# Finding the share of In replaced by Ga at which AlIn5N6 (P31m) reaches a target formation energy

To find the share of In replaced by Ga that brings the formation energy of AlIn5N6 (P31m) to -0.2979 eV/atom (tolerance 0.0300 eV/atom), we ran a series of MACE-MPA-0+D3(BJ) calculations in MACE 0.3.16. Within this study, runs can be made at 0, 40, 60, 80 and 100 % and at no other setting.

The first run, at 100 %, gives -0.7892 eV/atom.

80 % was tried next, because the first run, made at the end of the range of settings, gave a value that was too low and left candidates on one side only. It gave -0.6798 eV/atom.

The linear estimate from the last two runs is about 10 %. Choosing the nearest setting, 0 %, gives -0.2855 eV/atom.

Since this result is within the tolerance, no further runs were needed. In total, the search took three runs.